# Target maximum atomic spin moment within films that contain nickel: candidate search

Sought is the crystal among 12 films that contain nickel with a maximum atomic spin moment of 0.8 μB, within 0.1 μB. The maximum atomic spin moment is calculated one candidate at a time with LDA in SIESTA 5.4.2. All structures had been relaxed with PBE before the values were calculated. From previous calculations, the density of states near the Fermi level is available for each candidate. These values are given below.

```
candidate	crystal structure	film	DOS within 0.2 eV of the Fermi level (states/eV per atom)
MnAlNi(11-20)	P6_3/mmc	6.2 Å	1.00
CoNi2Cu(110)	P4mm	7.1 Å	1.45
HfCoNiSi2(100)	I-4m2	5.6 Å	0.97
FeNi(110)	P4/nmm	3.5 Å	1.34
NiPt(110)	P4/mmm	3.8 Å	1.77
FeNi2(11-20)	–	8 Å, Fe at the surface	1.45
Fe3Ni2Pt(100)	Cmmm	5.5 Å	1.07
MnNiAs(110)	half-Heusler	4.0 Å	0.65
CoNi2(11-20)	–	8 Å, Co at the surface	1.68
Ni3Pt(001)	C2/c	5.5 Å	1.74
Fe3Ni2(0001)	R-3m	4.1 Å	1.22
Ni2CuIr(110)	Pmmm	8.5 Å	1.68
```

Among films that contain nickel, a higher density of states near the Fermi level has mostly been found together with a smaller maximum atomic spin moment in earlier calculations, and the search is guided accordingly. First, FeNi2(11-20) is calculated. Its maximum atomic spin moment is 3.1 μB. Too high. A higher density of states near the Fermi level is chosen next, that of NiPt(110) (1.77 states/eV per atom), which yields 0.8 μB. This matches 0.8 μB within the tolerance, so the search is concluded with this crystal.